Using PBE in VASP, we calculate the minimum direct gap of 12 films with (110) faces that contain oxygen one by one until we find a value within 0.1 eV of 3.5 eV. The mean nearest-neighbour distances of the candidates, known from earlier calculations, are as follows:

```
candidate      crystal structure                    film  mean nearest-neighbour distance (Å)
SnO2(110)                  I-42d                  10.3 Å                               1.9898
Al2O3(110)                  C2/m                  11.4 Å                               1.7726
MgZnO2(110)               P4/mmm                   8.6 Å                               2.1328
ScPO4(110)              I4_1/amd                   4.7 Å                               1.6520
HfSnO4(110)                 C2/m                  11.3 Å                               2.0287
Sc2Si2O7(110)               C2/m                  10.3 Å                               1.7208
YNbO4(110)                  C2/c                   4.8 Å                               1.9346
Lu2Si2O7(110)               C2/m                  16.0 Å                               1.7438
AgBiO2(110)               Pmc2_1                  10.6 Å                               2.1795
HfTiO4(110)             I4_1/amd                   7.2 Å                               1.8791
ZrHfO4(110)               I4_1/a                   7.2 Å                               2.0204
Si7S12O2(110)                  –  14 Å, O at the surface                               2.0292
```

Earlier results for films with (110) faces that contain oxygen show that those with a larger mean nearest-neighbour distance mostly have a smaller minimum direct gap. We use this to guide the choice of the next candidate.

Run 1: Sc2Si2O7(110), giving 4.1 eV. To bring the value down toward the target, we try a larger mean nearest-neighbour distance. HfTiO4(110), at 1.8791 Å, gives 3.0 eV. The last two results, joined by a straight line, indicate a mean nearest-neighbour distance of about 1.8071 Å. The next candidate is therefore Al2O3(110), whose mean nearest-neighbour distance of 1.7726 Å is closest, and the calculation gives 3.3 eV. According to a straight line through the two most recent results, the target corresponds to a mean nearest-neighbour distance of about 1.7016 Å. The candidate closest to this value is Lu2Si2O7(110), with 1.7438 Å, and it produces 4.0 eV. Where this leaves us: the wanted crystal should have a mean nearest-neighbour distance no lower than 1.7438 Å and no higher than 1.7726 Å. No candidate left untried meets that condition, so the search is closed after four runs. The best result was 3.3 eV, obtained for Al2O3(110).